Which of 16 crystals that contain silicon has a volume per atom of 20.7 Å³, within 0.2 Å³? To answer this, we calculate the volume per atom of one candidate after another with Tersoff in LAMMPS. We have at our disposal the mean atomic mass of each candidate, listed in the table below.

```
candidate  structure  mean atomic mass (u)
SiGe        wurtzite                 50.36
Si7C           P-43m                 26.08
Si5Ge7            Cm                 54.07
SiGe4           Imma                 63.72
SiO2            Ima2                 20.03
Si2Ge          P-3m1                 42.93
Si3Ge          P-6m2                 39.22
Si9Ge            I-4                 32.54
Si3Ge             Cc                 39.22
Si7C             R3m                 26.08
SiGe15            Pm                 69.85
SiC2            P3m1                 17.37
SiGe2       I4_1/amd                 57.78
SiGe9            R3m                 68.18
SiGe3          P-6m2                 61.49
SiGe7           Pmm2                 67.06
```

The choice is guided by a tendency seen in earlier results for crystals that contain silicon: a higher mean atomic mass mostly goes with a larger volume per atom.

The first candidate is SiO2. Its volume per atom comes out as 18.8 Å³. The result falls short of the target. We therefore turn to Si7C (P-43m), whose mean atomic mass is higher at 26.08 u, and obtain 17.0 Å³. Contrary to the guide, the value for Si7C (P-43m) departs from the target. The mean atomic mass does not account for everything, and the search is continued. As the result is too low, we proceed to SiGe, whose mean atomic mass of 50.36 u is higher. The calculation gives 21.3 Å³. From a linear estimate based on the last two results, the target should lie at a mean atomic mass of about 46.97 u. The nearest candidate left is Si2Ge (42.93 u), which gives 20.9 Å³. The result matches the target of 20.7 Å³ within the tolerance, so this is the crystal we were looking for.